The question is at which strain along [1-100] under uniaxial stress the volume per atom of MgZn4Se2S3 (R3m) equals 21.76 Å³, to within 0.02 Å³. It is answered by AM05 calculations carried out in SIESTA. Runs are available only at the following settings: -1.2, 0, +1.2 and +2.4 %.

The first run is made at 0 % and gives 21.85 Å³. The current result is too high. It is known that stretching a crystal usually gives it more volume. Accordingly, -1.2 % is chosen next. Result: 21.75 Å³. The tolerance is met. No further runs are made. Interpolating between the calculated points, 21.76 Å³ corresponds to a setting of about -1.08 %.